Selecting from sheets that contain antimony by effective electron mass

The search covers 8 sheets that contain antimony, and ends when a candidate with an effective electron mass of 0.204 mₑ, within 0.004 mₑ, is found. Each r2SCAN+D3(BJ) calculation is done in the unnamed plane-wave code. The minimum direct gap of each candidate, known from earlier calculations, is listed below.

| candidate | form | minimum direct gap (eV) |
|---|---|---|
| Sb4Se3S3 | 3 layers | 0.5 |
| Bi3SbTe6 | 2 layers | 0.8 |
| Bi3SbTe3Se3 | single layer | 1.4 |
| Sb6Te4Se4S | single layer | 1.1 |
| BiSbS2I2 | 2 layers | 2.0 |
| Bi2Sb2Te5Se | 3 layers | 0.6 |
| InSbS | 4 layers | 1.5 |
| Sb2Te3 | single layer | 1.1 |

Candidates are picked using a trend seen in earlier results for sheets that contain antimony, where a larger minimum direct gap mostly goes with a larger effective electron mass.

1. First, BiSbS2I2 is calculated: 0.344 mₑ.
2. Since this lies above the target, the next candidate is Sb6Te4Se4S, with a smaller minimum direct gap of 1.1 eV. It gives 0.135 mₑ.
3. A linear estimate from the last two results points to a minimum direct gap of roughly 1.4 eV. The closest remaining candidate is Bi3SbTe3Se3, at 1.4 eV, which gives 0.119 mₑ.
4. Contrary to the rule of thumb, Bi3SbTe3Se3 takes the value further from the target. Evidently the minimum direct gap is not the only factor. As the result is too low, the search moves to a larger minimum direct gap, choosing InSbS (1.5 eV). This gives 0.206 mₑ.

With this result the crystal sought has been found, and the search ends.